The aim of this part was to find the biaxial strain in the (0001) plane at which the volume per atom of HfSn3Se8 (P-3m1) reached 24.37 Å³, within 0.05 Å³. To answer this, calculations were run with PBE+D3(BJ) in VASP. Because runs were possible at -3.6, -2.4, -1.2 and 0 % only, the search was restricted to this set of settings.

I started at 0 %, which gave 25.39 Å³. At this point the value was too high. From physics, stretching a crystal usually gives it more volume. Following this, −2.4 % was run next and gave 24.73 Å³. A straight line through the last two runs reached the target at about −3.7 %. The nearest available setting was −3.6 %, which gave 24.34 Å³. The result was within the tolerance, and the search ended here after three runs.

The runs were recorded in the table below in the same order as they were made.

```
strain (%),volume per atom (Å³)
0,25.39
-2.4,24.73
-3.6,24.34
```